For Al3B5N8 (Pmm2), we look for the pressure giving a minimum direct gap of 4.83 eV, accepting results within 0.01 eV. The calculations use HSE06@PBE in GPAW. Structural relaxation was carried out separately, using rev-vdW-DF2, before the properties were calculated. Only the settings 0, 0.5, 1 and 2 GPa are available for runs in this workflow.

The first run, at 0.5 GPa, gives 4.88 eV.

The value is above the target. With only one point, the direction is not yet known, so the next run is at 2 GPa, giving 4.94 eV.

This moved away from the target. Going in the opposite direction, 0 GPa gives 4.83 eV.

As this falls within the tolerance, the search is complete after three runs.

The table below lists every run described above, in the order in which it was carried out.

```
pressure (GPa)  minimum direct gap (eV)
0.5                                4.88
2                                  4.94
0                                  4.83
```